At which share of S replaced by Se does MoTeS (single layer) reach a lattice parameter a of 3.409 Å, within 0.004 Å? This is determined by calculations with Stillinger-Weber in LAMMPS. The permitted settings are 0, 25, 50, 75 and 100 %. No other values can be requested.

The first run, at 100 %, gives 3.442 Å. Result of the first run, at an extreme setting: too high. Settings on one side are therefore excluded, and 75 % is run next. It gives 3.424 Å. From the last two points, a straight line predicts the target at about 54 %. Running at 50 %, the nearest available value, gives 3.407 Å. This value meets the target within the tolerance, and the search is finished after three runs.